The density of states near the Fermi level of TiSi2 (Fddd) and the share of Si replaced by Ga that delivers it

The question is simple: for which share of Si replaced by Ga does the density of states near the Fermi level of TiSi2 (Fddd) come to 0.384 states/eV per atom, within a margin of 0.005 states/eV per atom? Calculations with PBEsol in VASP 6.6.1 supply the answer. Any answer has to come from a short list, since runs are available at 0, 4.17, 6.25 and 25 % and nowhere in between.

The opening run is made at 6.25 % and returns 0.395 states/eV per atom.

Too high, then. Since one result says nothing about the direction of change, a further run follows at 4.17 %, producing 0.383 states/eV per atom. That is within the tolerance, so the search stops here.